## Solving for thickness of a film with (110) faces: the band gap of HgTe (zinc blende)

At which thickness of a film with (110) faces does the band gap of HgTe (zinc blende) reach 0.613 eV, within 0.040 eV? PBE calculations in VASP answer this. Before these calculations, PBEsol relaxes the crystal structures. Only 4.6, 6.9, 9.2 and 11.5 Å are available as settings for the runs.

A first run at 6.9 Å returns 0.762 eV. The result lies above the target. To find the direction, we run at 9.2 Å, which yields 0.633 eV. The result meets the target 0.613 eV within the tolerance, and we stop here after two runs.